The target is a Fermi velocity of 7.481 ×10⁵ m/s for CoSi2 (fluorite), with a tolerance of 0.020 ×10⁵ m/s. Runs with PBE in CP2K 2026.2 are made at different values of the pressure until it is met. The accessible settings are limited to 0, 3, 6 and 12 GPa.

At 0 GPa, the first calculation gives 7.290 ×10⁵ m/s. The opening run, at an outermost setting, returned a value below the target. All remaining candidates lie on one side of it. The search continues with 3 GPa, which gives 7.395 ×10⁵ m/s. A linear estimate based on the two most recent runs gives about 5.5 GPa. The nearest setting available is 6 GPa, and the result there is 7.490 ×10⁵ m/s. This result is within the tolerance. No further run is needed.